Among 16 crystals that contain indium, one with a minimum direct gap of 1.011 eV (tolerance 0.100 eV) is wanted. Candidates are calculated singly with PBEsol in GPAW. Structure relaxation was done earlier, with PBE.

The candidates and their known mean atomic masses are listed here.

```
candidate,structure,mean atomic mass (u)
Al2Ga3InP6,Cm,47
InHF2,P4/mmm,38
ScInSi2O7,C2,30
Al3Ga2InN6,Cm,35
YSc2InN4,P4mm,44
Sc2AlInO6,R3,33
LuGaIn2O6,R3,57
GaIn3P4,Cm,67
AlGa2InO6,P-3m1,38
Sc2GaInS6,R3,47
AlGa2InS6,Cm,47
GaInO3,R3c,47
Sr2TaInN4,C2/m,66
ScIn2BN4,Pm,43
AlGaInAs3,Cm,73
In2Si2O7,C2/m,36
```

The choice of candidate follows a trend seen in earlier results for crystals that contain indium: a higher mean atomic mass mostly comes with a smaller minimum direct gap.

Starting with GaIn3P4, we obtain a minimum direct gap of 0.424 eV. That is too low, so a crystal with a lower mean atomic mass comes next: LuGaIn2O6, with a mean atomic mass of 57 u. It gives 1.959 eV. A straight line through the last two results puts the target at a mean atomic mass of about 63 u. Of the remaining candidates, Sr2TaInN4 comes nearest (66 u) and gives 1.046 eV. With this result, the sought crystal is found and the search is complete.